For Mg2AgPd (P4/mmm), the volume per atom is to reach 17.66 Å³, within 0.04 Å³. The biaxial strain in the (110) plane needed for this is found with PBE calculations in the unnamed plane-wave code. Runs are available only at 0, +1.2, +2.4 and +3.6 %.

Starting at 0 %, the value is 17.39 Å³.
The next run uses +1.2 % and gives 17.64 Å³. This choice follows from the last result, which was too low, and from the fact that stretching a crystal usually gives it more volume.
With this, the target is reached. Two runs were needed in total.